Screening crystals of space group R3c for a target longitudinal speed of sound

MACE-MPA-0 calculations in MACE, one candidate at a time, are used to find which of 10 crystals of space group R3c reaches a longitudinal speed of sound of 6.3 km/s within 0.1 km/s.

Each candidate's volume per atom, taken from earlier calculations, is listed in the table.

\begin{tabular}{lr}
\hline
candidate & volume per atom (Å³) \\
\hline
CrGaO3 & 10.16 \\
ZnSiO3 & 8.73 \\
VGaO3 & 10.36 \\
ZrCdO3 & 13.52 \\
AlInSe3 & 23.37 \\
AlBiSe3 & 25.66 \\
AlInO3 & 10.55 \\
LiTaO3 & 10.87 \\
AlInC3N6 & 12.59 \\
AlInS3 & 19.84 \\
\hline
\end{tabular}

Guided by earlier results, in which crystals of space group R3c with a larger volume per atom mostly show a lower longitudinal speed of sound, the search proceeds accordingly. AlInS3 is tried first, with a longitudinal speed of sound of 5.6 km/s. This is too low, so a crystal with a smaller volume per atom follows: ZrCdO3 (13.52 Å³), giving 6.2 km/s. This crystal meets the target of 6.3 km/s, ending the search after two runs.